Data for crystals of space group R3m: locating a given Fermi velocity

Calculations with LDA in GPAW are used to find, among 14 crystals of space group R3m, one whose Fermi velocity is 2.75 ×10⁵ m/s within 0.10 ×10⁵ m/s. Candidates are taken one at a time. The geometries were taken from an earlier relaxation with rev-vdW-DF2. The search is guided by the mean atomic mass, known for all candidates and given below.

| candidate | mean atomic mass (u) |
|---|---|
| GaAgTe2 | 108.20 |
| SiPbSb2 | 119.70 |
| ReTe2 | 147.14 |
| HgTe2C | 116.95 |
| CrCuIN | 64.11 |
| NiPtTeS | 103.36 |
| MnZnPBr | 57.80 |
| CdTe2C | 94.91 |
| NbC | 52.46 |
| PdPtTeS | 115.29 |
| VGe2Sb | 79.49 |
| GaAuO2 | 74.67 |
| TaC | 96.48 |
| WC | 97.93 |

The choice is guided by earlier results for crystals of space group R3m: within that group, those with a higher mean atomic mass mostly show a higher Fermi velocity.

1. First, CdTe2C is calculated, giving a Fermi velocity of 4.70 ×10⁵ m/s.
2. Since the result exceeds the target, MnZnPBr is chosen next for its lower mean atomic mass of 57.80 u. Its value is 2.71 ×10⁵ m/s.

The search ends with MnZnPBr, whose value of 2.71 ×10⁵ m/s meets the target of 2.75 ×10⁵ m/s.